Using SIESTA 5.4.2 with PBE, we determined which biaxial strain in the (0001) plane brings the volume per atom of Mg3BiSb (P3m1) to 28.4 Å³, allowing a deviation of 0.1 Å³. Runs are available at -1.6, -0.8, 0, +0.8 and +1.6 % and at no other settings.

We began at 0 %, which yields 28.0 Å³. The value obtained so far is too low. Since stretching a crystal usually gives it more volume, the next run was made at +1.6 %, which gives 28.7 Å³. The last two values, joined by a straight line, point to about +0.91 %. Since +0.8 % is the closest available setting, it was used next and gives 28.4 Å³. This meets the target within the tolerance, and the search is therefore complete.